We want to find the strain along a shortest lattice vector under uniaxial stress at which the ionisation energy of VTeSe (single layer) reaches 5.586 eV, within 0.010 eV. To answer this, we run r2SCAN+rVV10 calculations in VASP. For this question, results are available only for 0, +1, +2 and +3 %.

A first run at 0 % gives a value of 5.497 eV. Since the first run sat at an extreme setting and gave too low a value, only one direction is left to search. The next run used +2 %. It gave 5.614 eV. The runs at 0 % and +2 % lie on either side of the target, so we try +1 % in between and obtain 5.565 eV. Between +1 % and +2 % there is no further setting to try, and the target of 5.586 eV sits between their results without either one being close enough. We therefore report +1 %, whose result of 5.565 eV is the closer one. If the value changed linearly between the two, the target would be reached at about +1.4 %.